For Pb4Bi4Te5Se5 (Pm), we look for the biaxial strain in the (001) plane that brings the minimum direct gap to 0.438 eV, within 0.005 eV. Each setting is calculated with rev-vdW-DF2, using VASP 6.6.1. Possible runs are restricted to the settings 0, +0.8, +1.6 and +2.4 %.

Run 1 is at +0.8 %. It gives 0.472 eV. The value is above the target. With a single point the direction is not yet known, so we try 0 % next and get 0.507 eV. A linear estimate through the two latest runs points to about +1.58 %. Taking the nearest setting, +1.6 %, we obtain 0.438 eV. That is within tolerance: +1.6 % gives 0.438 eV, after three runs in all.